The aim is to determine the strain along [001] under uniaxial stress for which Y2AlGa2InN6 (P1) attains a volume per atom of 13.327 Å³, within a tolerance of 0.005 Å³. The calculations are carried out in VASP with LDA. Calculations are available only at the following settings: -1.5, -0.75, 0, +0.75 and +1.5 %.

At 0 %, the initial calculation yields 13.304 Å³. So far the result is too low. It is known that stretching a crystal usually gives it more volume. The search therefore moves to +0.75 %, which yields 13.328 Å³. This is close enough to the target of 13.327 Å³ to satisfy the tolerance. The search therefore ends, having required two runs. If the runs are interpolated, a value of precisely 13.327 Å³ corresponds to a setting of approximately +0.719 %.